We want to find the pressure at which ZnAu (CsCl type) has a Fermi velocity of 15.41 ×10⁵ m/s, to within 0.01 ×10⁵ m/s. The calculations are done with PBEsol in GPAW. The runs can only be carried out at the following settings: 0, 5, 10 and 15 GPa.

The starting point is 0 GPa, with a result of 15.23 ×10⁵ m/s.

We started at the edge of the range of settings, and the value obtained there falls short of the target. This leaves only one side open. The second step therefore takes 5 GPa, and the calculation returns 15.30 ×10⁵ m/s.

A straight line through the two latest points gives about 12.9 GPa. We run the nearest available setting, 15 GPa, and get 15.43 ×10⁵ m/s.

At 5 GPa and 15 GPa we are on opposite sides of the target, so 10 GPa, which lies between them, comes next. It yields 15.37 ×10⁵ m/s.

Since 10 GPa and 15 GPa are adjacent settings and their results lie on opposite sides of the target of 15.41 ×10⁵ m/s, the search cannot go further. Neither is close enough. Of the two, 15 GPa comes nearer, giving 15.43 ×10⁵ m/s. Drawing a straight line between the two results, the target would lie at about 13.3 GPa.

The following table summarises the runs in the sequence in which they were performed.

```
pressure (GPa)  mean Fermi velocity (×10⁵ m/s)
0                                        15.23
5                                        15.30
15                                       15.43
10                                       15.37
```